At which biaxial strain in the (110) plane does the density of BaZrO3 (cubic perovskite) reach 6.04 g/cm³, to within 0.01 g/cm³? Calculations with PBE in VASP 6.6.1 can answer that. The calculations can only be run at a fixed set of settings: -1.2, 0, +1.2 and +2.4 %.

The first run, at -1.2 %, gives 6.14 g/cm³. The result so far is too high, and physics points the way: stretching a crystal usually lowers its density. Moving accordingly to +1.2 % gives 5.95 g/cm³. Drawing a straight line through the last two results points to roughly +0.1 %. The closest setting on offer, 0 %, yields 6.04 g/cm³. That meets the target: at 0 %, the value is 6.04 g/cm³, after three runs in all.